## Selecting from crystals of space group C2/m by transverse speed of sound

Among 13 crystals of space group C2/m, a crystal with a transverse speed of sound of 1.778 km/s, within 0.100 km/s, is sought. The candidates are calculated individually with SevenNet-l3i5 in SevenNet.

Previous calculations give the following mean nearest-neighbour distances for the candidates.

\begin{tabular}{lr}
\hline
candidate & mean nearest-neighbour distance (Å) \\
\hline
NaAu7O4 & 2.052 \\
Mg4ZrGeO8 & 1.981 \\
Mg2Si2GeO8 & 1.724 \\
Hg4SeS3 & 2.767 \\
Cs4TlF5 & 2.941 \\
Ti2Cr2C3 & 1.998 \\
LiCuO2 & 1.923 \\
Zn13Cr & 2.578 \\
Zr3CN2 & 2.305 \\
AlGa6N7 & 2.091 \\
YGa3Cu4O8 & 1.906 \\
Na8NbGaO8 & 2.090 \\
Lu2Sn2O7 & 2.009 \\
\hline
\end{tabular}

In earlier results for crystals of space group C2/m, the mean nearest-neighbour distance and the transverse speed of sound mostly move in opposite directions, so that a larger mean nearest-neighbour distance tends to accompany a lower transverse speed of sound. This informs the choice of candidate.

For the first candidate, Mg4ZrGeO8, the transverse speed of sound comes out as 3.999 km/s.

The result is too high, so a crystal with a larger mean nearest-neighbour distance is taken next: Zn13Cr, with a mean nearest-neighbour distance of 2.578 Å. It gives 1.715 km/s.

Since the value is sufficiently close to the target of 1.778 km/s, this is the crystal that was being looked for. The search required two runs.